The task is to find the biaxial strain in the (0001) plane that brings the minimum direct gap of Sc2InN3 (P-3m1) to 3.201 eV, within 0.003 eV. Each run is a calculation with HSE03 in VASP. The crystal structures had been relaxed beforehand with PBE. Calculations are available only at the following settings: -2.4, -1.2, 0, +1.2 and +2.4 %.

The search starts at 0 %, which gives 3.117 eV. The result lies too low. A single run cannot tell us the direction. A second run at +2.4 % gives 3.207 eV. The results at 0 % and +2.4 % bracket the target. We choose +1.2 %, which lies between them. The value is 3.192 eV. Neither +1.2 % nor +2.4 % gives a result within the tolerance, although the target of 3.201 eV lies between them. No other setting lies in between. The closest result is 3.207 eV, from +2.4 %. A straight line between the two points meets the target near +1.9 %.